The task is to find, among 8 crystals that contain nickel, a crystal whose degree of spin polarisation near the Fermi level is 59 % to within 3 %. I run WC calculations in Elk 10.4.9 for one candidate after another. The crystal structures used here had already been relaxed with PBEsol. The following list shows the mean atomic mass of all candidates, which is available before the search begins.

```
candidate	structure	mean atomic mass (u)
Fe2Ni	antifluorite	57
MnNi2Si	Heusler	50
ErNiSb	half-Heusler	116
Co2NiSn	P4/mmm	74
CoNiSi	half-Heusler	49
DyNiSb	half-Heusler	114
ZnNi3	Cu3Au type	60
FeNi	P4/mmm	57
```

For crystals that contain nickel, earlier results suggest that the degree of spin polarisation near the Fermi level is mostly higher where the mean atomic mass is higher. I let this guide the search.

The first candidate is Fe2Ni. Its degree of spin polarisation near the Fermi level comes out as 70 %.

The result lies above the target. Next I take CoNiSi, with a lower mean atomic mass of 49 u, and obtain 59 %.

This is the crystal I was looking for, so the search ends here.